# Search among films that contain tin for a crystal with the wanted work function

Runs with PBEsol in GPAW 26.7.0 are made on 9 films that contain tin, one candidate at a time, to find one with a work function of 4.35 eV to within 0.02 eV.

From earlier work, the mean nearest-neighbour distance of each candidate is as follows.

\begin{tabular}{lrrr}
\hline
candidate & crystal structure & film & mean nearest-neighbour distance (Å) \\
\hline
HfSn(11-20) & – & 8 Å, Hf at the surface & 2.97 \\
Ge3Sn4(001) & C2/m & 18.4 Å & 2.84 \\
Cu2AuSn(10-10) & – & 7 Å, Au at the surface & 2.52 \\
GeSnSb2(11-20) & R3m & 4.8 Å & 2.81 \\
LiCdSn(11-20) & P6\_3/mmc & 7.2 Å & 2.91 \\
CrSn2(0001) & P6\_222 & 12.4 Å & 2.81 \\
RhSn(001) & P2\_13 & 7.7 Å & 2.64 \\
PtSn(10-10) & – & 7 Å, Sn at the surface & 2.68 \\
In4Sn(001) & – & 13 Å, Sn at the surface & 2.96 \\
\hline
\end{tabular}

Previous results suggest that, for films that contain tin, the work function is mostly smaller where the mean nearest-neighbour distance is larger. Candidates are picked with this in mind.

We begin with CrSn2(0001). Its work function is calculated as 4.19 eV. Below target, hence a candidate with a smaller mean nearest-neighbour distance: PtSn(10-10), with 2.68 Å, giving 4.35 eV. PtSn(10-10) gives 4.35 eV, close enough to 4.35 eV. Search closed after two runs.